**Finding the share of Si replaced by Ge that gives Si (diamond) the wanted density**

Goal: find the share of Si replaced by Ge at which the density of Si (diamond) is 5.31 g/cm³, give or take 0.10 g/cm³. The calculations are done with LDA in SIESTA. The available settings are 0, 12.5, 50, 87.5 and 100 %, and no others can be run.

The first run, at 87.5 %, gives 4.99 g/cm³. That falls short of the target. To see which way to go we need a second run, at 50 %, and it gives 3.97 g/cm³.

Drawing a straight line through the last two results puts the target near 99 %. We run the closest setting, 100 %, and get 5.29 g/cm³. The target of 5.31 g/cm³ is met within the tolerance, and the search ends here.